# Choosing the biaxial strain in the (010) plane for a wanted density of TaNbMo2S8 (Imm2)

Which biaxial strain in the (010) plane brings the density of TaNbMo2S8 (Imm2) to 5.61 g/cm³, within 0.02 g/cm³? PBE+D3(BJ) calculations in VASP 6.6.1 give the answer. The only available settings are -1, 0, +1 and +2 %.

The first run, at 0 %, gives 5.55 g/cm³. Stretching a crystal usually lowers its density. With the current value too low, the next setting is -1 %, which yields 5.65 g/cm³. The target of 5.61 g/cm³ falls between the results for -1 % and 0 %, and neither is close enough. The best available is -1 %, with 5.65 g/cm³. Interpolating linearly between the two gives about -0.6 %.